In-plane stress of Zr5Sn3Se (P6_3/mcm) as a function of biaxial strain in the (0001) plane

This part of the data set records a search for the biaxial strain in the (0001) plane that brings the in-plane stress of Zr5Sn3Se (P6_3/mcm) to 4.36 GPa, to within 0.40 GPa, using calculations with PBEsol in VASP. Runs can be carried out at -1.6, -0.8, +0.8 and +1.6 % and at no other settings.

The first run, at -1.6 %, gives -4.71 GPa.

The result up to here was too low. Given that more stretching needs more tensile stress, the appropriate next setting was -0.8 %, and it gave -2.30 GPa.

A straight line through the last two runs reaches the target at about +1.41 %. The nearest available setting is +1.6 %, and the run there gives 4.21 GPa.

As this lies within the tolerance of the target, the search ended at this point.